**Films with (010) faces that contain tin: identification of a crystal with a specified work function**

Which of 15 films with (010) faces that contain tin has a work function of 4.45 eV within 0.07 eV? To answer this, the work function was calculated candidate by candidate using PBE in Quantum ESPRESSO.

The candidates and their mean nearest-neighbour distances, as obtained in earlier calculations, are as follows.

| candidate | crystal structure | film | mean nearest-neighbour distance (Å) |
|---|---|---|---|
| InAgSn(010) | Cm | 10.6 Å | 3.00 |
| GeSn(010) | Fmmm | 5.5 Å | 2.69 |
| Sn3Te2(010) | P2_1/m | 8.1 Å | 2.91 |
| Sn2Pb3S5(010) | C2/m | 6.3 Å | 2.69 |
| AuPdSn8(010) | C222 | 5.9 Å | 2.81 |
| Sn2SO3(010) | – | 12 Å, S at the surface | 2.11 |
| Ti3Sn3Se2O10(010) | – | 10 Å, Se at the surface | 2.07 |
| Ba2Sn(010) | Pnma | 8.5 Å | 3.42 |
| Si3Sn3S2O10(010) | – | 10 Å, S at the surface | 1.91 |
| In4Sn(010) | C2/m | 7.1 Å | 3.23 |
| Pt4Si2GeSn(010) | – | 12 Å, Sn at the surface | 2.44 |
| Si3Sn3Se2O10(010) | – | 10 Å, Se at the surface | 1.91 |
| Sn2SeO3(010) | – | 12 Å, Se at the surface | 2.13 |
| Ti3Sn3S2O10(010) | – | 10 Å, S at the surface | 2.05 |
| Sn5Sb(010) | Cm | 6.0 Å | 3.09 |

Among films with (010) faces that contain tin, a larger mean nearest-neighbour distance has mostly gone with a smaller work function in earlier results, and the selection was made accordingly. The first candidate is In4Sn(010), with a work function of 3.98 eV. This is below the target, so a crystal with a smaller mean nearest-neighbour distance was chosen next: Sn3Te2(010), whose mean nearest-neighbour distance is 2.91 Å. It gives 4.30 eV. The linear estimate from the last two results is a mean nearest-neighbour distance of about 2.76 Å. The closest remaining candidate is AuPdSn8(010), with 2.81 Å, and it yields 4.13 eV. The result for AuPdSn8(010) moved away from the target, contrary to the rule of thumb, so the mean nearest-neighbour distance alone does not determine the outcome. The search was continued. To raise the result, a candidate with a smaller mean nearest-neighbour distance was selected: GeSn(010), with 2.69 Å. It gives 4.02 eV. Against the rule of thumb, GeSn(010) lies further from the target. Other factors than the mean nearest-neighbour distance evidently matter. The search continues. Since the value falls short of the target, Pt4Si2GeSn(010) was taken next because of its smaller mean nearest-neighbour distance of 2.44 Å. The result is 4.40 eV. With this result within the tolerance, the search is complete. It required five runs.